**Search for a target maximum zone-centre phonon frequency without LO shift among crystals that contain antimony**

A crystal with a maximum zone-centre phonon frequency without LO shift of 962.57 cm⁻¹ within 8.00 cm⁻¹ is sought among 11 crystals that contain antimony. The calculations, performed one candidate at a time, employ SevenNet-l3i5 in SevenNet 0.13.0.

The mean nearest-neighbour distance of each candidate, known from earlier calculations, is listed below.

```
candidate,structure,mean nearest-neighbour distance (Å)
WSbO5,Pnma,1.936
TiFeSb4,I422,2.827
NaMgSb,P4/nmm,3.004
Ga5SbAs3P,R3m,2.468
Al2SbAs,P-4m2,2.572
Ni3AgSn2Sb,Cm,2.566
Ag3Pt3SnSb,Pmm2,2.764
ScGeSbS4,I-4m2,2.619
SrSn2Sb2,P-3m1,3.027
VFeCu2Sb2,P4mm,2.652
AuSn8Sb,C222,2.935
```

As earlier results for crystals that contain antimony show, candidates whose mean nearest-neighbour distance is larger usually have a maximum zone-centre phonon frequency without LO shift that is lower. The search is steered by this trend.

We begin with Ga5SbAs3P, for which the maximum zone-centre phonon frequency without LO shift comes out as 319.58 cm⁻¹.

The result being too low, the search proceeds to WSbO5, whose mean nearest-neighbour distance of 1.936 Å is smaller. It returns 962.17 cm⁻¹.

With this result, the desired crystal has been found after two runs in total.